### Setting the volume per atom of Ge2Sn2SeS3 (Pm) through the pressure

For Ge2Sn2SeS3 (Pm), the pressure is sought at which the volume per atom comes to 20.772 Å³ within 0.100 Å³. The runs use PBEsol in VASP. Calculations are available only at the following settings: 0, 2, 4 and 6 GPa.

Starting at 0 GPa, the value comes out as 22.283 Å³. Because pressure lowers the volume per atom and the value so far is too high, 2 GPa is the setting to try next. It gives 21.386 Å³. A straight line through the last two runs reaches the target at about 3.4 GPa. The nearest available setting, 4 GPa, gives 20.763 Å³. The target of 20.772 Å³ is thus met within the tolerance, and the search stops here.